# Determination of the biaxial strain in the (100) plane that gave Fe2PdPt (P4/mmm) the wanted density

The task was to find the biaxial strain in the (100) plane at which the density of Fe2PdPt (P4/mmm) reached 13.30 g/cm³, within 0.01 g/cm³. This was determined with EAM calculations in LAMMPS. Only the settings -3, -2, -1 and 0 % were available for runs.

The search started at 0 %, which gave 13.21 g/cm³.

The last result was too low. The next setting, -1 %, was chosen on the side indicated by the fact that stretching a crystal usually lowers its density. It gave 13.30 g/cm³.

The result met the target of 13.30 g/cm³ within the tolerance, so no further runs were made.